For MoSiSn (P3_212), the biaxial strain in the (0001) plane is sought at which the band gap equals 0.298 eV to within 0.004 eV. The runs were made in the unnamed code with r2SCAN+D3(BJ). Only the settings -3, -2, -1 and 0 % are available for the runs.

A first run was made at 0 %, giving 0.281 eV. The first run used an extreme setting and gave too low a value. The search can therefore proceed in one direction only, and -2 % is selected next. The result is 0.325 eV. The linear estimate based on the last two runs is about -0.8 %. Since -1 % is the nearest available setting, it was chosen, giving 0.296 eV. As the target is reached within the tolerance, the search is stopped. Three runs were made in all.